Which crystal should we pick? The candidates are 10 crystals that contain zirconium. The goal is a density of states near the Fermi level of 0.316 states/eV per atom, within 0.007 states/eV per atom. We compute the density of states near the Fermi level of each candidate separately, with PW91 in Quantum ESPRESSO. A note on structures. These were relaxed with PBE before the calculations here.

To guide the choice, we use the mean atomic mass. It is known for all candidates, as listed below.

```
candidate    structure  mean atomic mass (u)
Zr2CN             R-3m                    52
Zr2Hf2NbN5      I4/mmm                    70
ZrCu6W            Pmm2                    82
Zr3NbC4           R-3m                    52
ZrPd5            F-43m                   104
ZrInCuBi        P4/nmm                   120
ZrHfTaNb2N5       Imm2                    71
ZrCu6Mo           Pmm2                    71
ZrHfNb2WN5        Imm2                    71
Zr2HfN3         I4/mmm                    67
```

For crystals that contain zirconium, past results show a trend. When the mean atomic mass is higher, the density of states near the Fermi level is mostly higher as well. We let this guide the search. The first candidate is ZrHfNb2WN5. Its density of states near the Fermi level comes out at 0.351 states/eV per atom. Too high, so the next pick has a lower mean atomic mass. That is Zr2HfN3, at 67 u, and it comes out at 0.318 states/eV per atom. The search ends here. Zr2HfN3 comes out at 0.318 states/eV per atom, which meets the target of 0.316 states/eV per atom.